## Tuning the band gap of Al4TeSeS2 (P3m1) by varying the pressure

To find the pressure at which Al4TeSeS2 (P3m1) has a band gap of 0.32 eV (within 0.03 eV), I ran r2SCAN+D3(BJ) calculations in VASP 6.6.1. Only 0, 1.5, 3 and 6 GPa are available as settings for the runs.

The first run, at 0 GPa, gives 0.82 eV.
The opening run was at the limit of the settings and gave too high a value. All other settings are therefore on the same side, and 1.5 GPa came next. It returned 0.67 eV.
A linear estimate from the last two points puts the target near 5.0 GPa. The closest setting that can be run is 6 GPa, and it gives 0.31 eV.
With this result inside the tolerance, the search is complete after three runs.

The runs from the description above, listed in the order they were done:

\begin{tabular}{lr}
\hline
pressure (GPa) & band gap (eV) \\
\hline
0 & 0.82 \\
1.5 & 0.67 \\
6 & 0.31 \\
\hline
\end{tabular}